This search asks which of 11 crystals of space group R-3m reaches a Young's modulus of 67.6 GPa, within 9.0 GPa. The Young's modulus is computed for a single candidate at each step, with PET-OMat-S+D3(BJ) in UPET. Earlier work has given us the mean nearest-neighbour distance for all candidates, shown in the following table.

```
candidate	mean nearest-neighbour distance (Å)
Mg2PI	2.714
La2Se3	2.935
YInN2	2.378
InBi3S6	2.725
Ba2PI	3.307
Li2HCl	2.261
Zr3Si3N8	1.975
Ti3Si3N8	1.905
BiSb3Te6	3.041
PbBi6S10	2.796
ZrGe5N8	1.949
```

Earlier results give us a hint for crystals of space group R-3m. Those whose mean nearest-neighbour distance is larger mostly have a Young's modulus that is lower, so we pick candidates with that in mind.

Our first calculation is for Ti3Si3N8, and it gives a Young's modulus of 262.4 GPa. With the result above the target, the next choice is Mg2PI, which has a larger mean nearest-neighbour distance of 2.714 Å. Its result is 73.8 GPa. This is close enough, so the search ends with this crystal after two runs.